Search over biaxial strain in the (10-10) plane for a target band gap of SiC (P3m1)

Target: a band gap of 1.82 eV (within 0.01 eV) for SiC (P3m1). The biaxial strain in the (10-10) plane is varied and each setting is calculated with PBE+D3 in CP2K. All crystal structures are those relaxed with r2SCAN before the present runs. The entries for this crystal cover 0, +0.5, +1 and +1.5 % and no other settings.

The first run, at 0 %, gives 1.88 eV. Because the first run, at the end of the range, gave too high a value, all remaining candidates lie on one side. The next is +0.5 %, with a result of 1.81 eV. This is within the tolerance of the target, and the search ends after two runs. Interpolation between the runs puts the exact value of 1.82 eV at about +0.429 %.